Among 9 crystals of space group P4/mmm, one with a density of states near the Fermi level of 0.46 states/eV per atom, within 0.03 states/eV per atom, is sought. Candidates are calculated one at a time with PBEsol in the unnamed code. The following table gives, for each candidate, the volume per atom obtained in earlier calculations.

<table>
<tr><th>candidate</th><th>volume per atom (Å³)</th></tr>
<tr><td>Al3Ni2Ag</td><td>13.10</td></tr>
<tr><td>Sc2GaCu</td><td>17.45</td></tr>
<tr><td>Y3Zn2Ag</td><td>22.14</td></tr>
<tr><td>TiAlCu2</td><td>13.36</td></tr>
<tr><td>ZrTi2NbN4</td><td>10.33</td></tr>
<tr><td>La6MgAl</td><td>30.33</td></tr>
<tr><td>AlCu</td><td>12.97</td></tr>
<tr><td>Sc3AlCu2</td><td>17.34</td></tr>
<tr><td>TiVSi2</td><td>15.00</td></tr>
</table>

In crystals of space group P4/mmm, as earlier results show, the density of states near the Fermi level mostly rises with the volume per atom, being higher where the volume per atom is larger, and the choice follows this. The calculation for TiVSi2, taken first, yields 0.75 states/eV per atom. Too high. Moving to a smaller volume per atom, the next candidate is AlCu (12.97 Å³), which gives 0.30 states/eV per atom. The last two results, joined by a straight line, point to a volume per atom of about 13.69 Å³. Of the remaining crystals, TiAlCu2, with 13.36 Å³, is closest and gives 0.63 states/eV per atom. Since the result is too high, Al3Ni2Ag is taken next, with its smaller volume per atom of 13.10 Å³. It gives 0.32 states/eV per atom. No untried candidate has a volume per atom between 13.10 Å³ and 13.36 Å³, the interval indicated by the results and by the rule guiding the search. The search therefore stops, with the 0.32 states/eV per atom of Al3Ni2Ag as the nearest result.